We search 9 crystals of three elements for one with an effective hole mass of 0.71 mₑ, within 0.10 mₑ, and calculate each candidate in turn with PBE+rVV10L+U in VASP. All structures come from a prior relaxation with PBEsol.

The following table gives the band gap of the candidates, taken from earlier calculations.

```
candidate         band gap (eV)
MgGeN2 (R-3m)             2.433
CdGeN2 (R-3m)             0.356
TiSi3O8 (C2)              4.992
Si3GeO8 (C2)              4.548
FeSbO3 (P4mm)             0.758
ZnGeN2 (R-3m)             1.018
Na5Br2Cl3 (Immm)          4.264
Zn2TeSe (P2)              0.623
Si3SnO8 (C2)              3.521
```

We choose candidates using a trend from earlier results for crystals of three elements: where the band gap is larger, the effective hole mass is mostly larger.

The first candidate is TiSi3O8, and its effective hole mass comes out as 2.87 mₑ. The result is too high. Next comes MgGeN2, whose band gap is smaller at 2.433 eV, and it yields 0.71 mₑ. This is the crystal we look for, and no further candidates are needed.